Picking a crystal by its band gap from crystals of space group P-6m2

We look for a band gap of 2.724 eV, within 0.200 eV, among 11 crystals of space group P-6m2, calculating one candidate at a time with PBE+D3(BJ) in SIESTA.

We start from the formation energy values of the candidates, which come from earlier calculations:

```
candidate  formation energy (eV/atom)
Na6BiAs                         −0.43
K3BrCl2                         −2.16
KSr2AsBr2                       −1.84
KSr2AsI2                        −1.70
AlGaIn2S6                       −0.79
GaInTe2                         −0.29
Ga2TeSe                         −0.43
GaInSe2                         −0.53
KSr2AsCl2                       −1.93
Rb3BrCl2                        −2.18
LaAgF4                          −3.21
```

Among crystals of space group P-6m2, a higher formation energy mostly goes with a smaller band gap, according to earlier results. This helps us choose.

Candidate one is Ga2TeSe, and its band gap is 0.210 eV.

This lies below the target. A crystal with a lower formation energy comes next, namely KSr2AsBr2 (−1.84 eV/atom), and the result is 0.815 eV.

That is too low, so the next crystal should have a lower formation energy: LaAgF4, with −3.21 eV/atom. It gives 2.699 eV.

This is the crystal we were looking for.